## Tuning the bulk modulus of YAs (rock salt) by share of As replaced by P

Target: bulk modulus of 83.7 GPa for YAs (rock salt), within 0.4 GPa. Setting to vary: share of As replaced by P. Calculations with PBEsol in VASP. The available settings are 0, 25, 50, 75 and 100 %. Nothing in between can be run.

Initial setting 100 %. Got 91.4 GPa. The first run used the setting at one end of the range. Its value was too high. Only settings on one side are left, so 50 % is next. It gives 86.8 GPa. A line through the last two points hits the target near 16 %. Closest option is 25 %. Got 84.7 GPa. Step helped, but too small. Continued to 0 %. Value: 82.9 GPa. None of the settings gives a result within the tolerance. The target, 83.7 GPa, lies between the results of the neighbours 0 % and 25 %. 0 % is nearest, with 82.9 GPa. A straight line between them gives about 11 % at the target.